Thickness of a hydrogen-capped film with (110) faces that gives SiC (zinc blende) the wanted minimum direct gap

At which thickness of a hydrogen-capped film with (110) faces does the minimum direct gap of SiC (zinc blende) come to 3.441 eV? The answer is found by calculations with HSE06@PBE in GPAW 26.7.0. A deviation of up to 0.040 eV is accepted. Structure relaxation was done in a separate step with r2SCAN. Runs are possible only at the following settings: 4.6, 6.2, 7.7 and 9.2 Å.

Run one uses 7.7 Å. It yields 3.153 eV. The value is too low. One run is not enough to know which way to go. A second run at 6.2 Å provides this. It gives 3.444 eV. This meets the tolerance. The workflow ends the search.